## Screening crystals that contain sodium by band gap

To identify which of 14 crystals that contain sodium has a band gap of 4.124 eV within 0.200 eV, we calculate the candidates one at a time with optB88-vdW in VASP 6.6.1. The calculations start from structures relaxed with PBEsol.

The following table gives the mean atomic mass of each candidate, available before the search.

| candidate | structure | mean atomic mass (u) |
|---|---|---|
| Na2TaNbO6 | P4/m | 41.6 |
| NaLi2H3 | P-3m1 | 6.6 |
| NaNbO3 | P4/mbm | 32.8 |
| NaBiTeO | P4/nmm | 93.9 |
| NaSrHfBiO6 | F-43m | 59.4 |
| KNaSeO4 | P-3m1 | 29.3 |
| NaHg | Cmcm | 111.8 |
| Na4SiCS6 | C2 | 27.0 |
| NaTaO3 | P4/mbm | 50.4 |
| NaInPI | R3m | 73.9 |
| Na2Br3 | R-3c | 57.1 |
| NaNbS2 | P6_3/mmc | 45.0 |
| NaLi4F5 | I4/mmm | 14.6 |
| CsNaSeO4 | P-3m1 | 42.7 |

For crystals that contain sodium, earlier results link a higher mean atomic mass to a smaller band gap in most cases, which directs the search. A first calculation for CsNaSeO4 gives 3.511 eV. To bring the value up, we select KNaSeO4, whose mean atomic mass of 29.3 u is lower, and obtain 3.652 eV. Since the result is too low, the next candidate has a lower mean atomic mass. For Na4SiCS6 (27.0 u), we obtain 1.362 eV. For Na4SiCS6, the value departs from the target instead of approaching it, so mean atomic mass only partly guides the choice. We proceed with further candidates. Being below the target, this points to a crystal with a lower mean atomic mass, and NaLi2H3, at 6.6 u, yields 4.146 eV. The result identifies this crystal as the one sought.